Finding the right biaxial strain in the (001) plane for a chosen volume per atom in AlGaB2N4 (Cm)

At which biaxial strain in the (001) plane does the volume per atom of AlGaB2N4 (Cm) reach 8.30 Å³, within 0.03 Å³? Calculations with PET-OMAD-S+D3(BJ) in UPET can answer this. Runs were possible at a fixed set of settings only. These were -2.4, -1.2, 0, +1.2 and +2.4 %.

The search begins at 0 %, with a result of 8.15 Å³. It is known that stretching a crystal usually gives it more volume. With the value too low, the search turns to +2.4 %. The result there is 8.43 Å³.

Draw a straight line through the last two points. It reaches the target near +1.3 %. At +1.2 %, the nearest option, the result is 8.29 Å³. The target is reached, and the search ends after three runs.